Searching crystals of space group Fm-3m for a given band gap

We look among 10 crystals of space group Fm-3m for one whose band gap is 1.35 eV, to within 0.07 eV. Each candidate is calculated separately with PBE in PySCF. The geometries come from an earlier relaxation with r2SCAN, not from the method used for the values.

For each candidate we already have the mean atomic mass:

| candidate | mean atomic mass (u) |
|---|---|
| BaSrTi2O6 | 41.7 |
| SrCaSn2O6 | 46.1 |
| Ba2SnPbO6 | 69.7 |
| KTi2BiO6 | 44.0 |
| InW3 | 166.6 |
| KLaTi2O6 | 37.0 |
| Li3Sb | 35.6 |
| KScTi2O6 | 27.6 |
| In3W | 132.1 |
| SrSn2PbO6 | 62.8 |

Earlier results on crystals of space group Fm-3m link the two properties. Where the mean atomic mass is higher, the band gap is mostly smaller, and this guides which candidate to try.

Starting with InW3, we get a band gap of 0.00 eV. The result is below the target, so we move to a lower mean atomic mass. SrSn2PbO6 has 62.8 u and gives 1.17 eV. Linear estimate from the last two results: a mean atomic mass of about 46.8 u. The closest remaining candidate is SrCaSn2O6 (46.1 u). Result: 1.32 eV. That settles it. This crystal is the one looked for.